I wanted to find the share of Sn replaced by Ge at which Si3Sn (Fmm2) had a Poisson's ratio of 0.2520, to within 0.0008, and ran r2SCAN calculations in the unnamed code to find it. I was limited to runs at 0, 33.3, 66.7 and 100 %, so no intermediate settings were tried.

The first run, at 0 %, gave 0.2619.

The result from the first run, made at an end setting, was too high. Because no setting existed past that end, the search could only continue in one direction, and 66.7 % gave 0.2542.

A linear estimate from the previous two points gave about 86 %. I ran the nearest available setting, 100 %, which gave 0.2504.

No setting hit the target. The results for 66.7 % and 100 %, which are neighbours among the available settings, bracketed 0.2520, but neither was within the tolerance. The closest was 100 % at 0.2504, and a straight line between the two results reaches the target at about 86 %.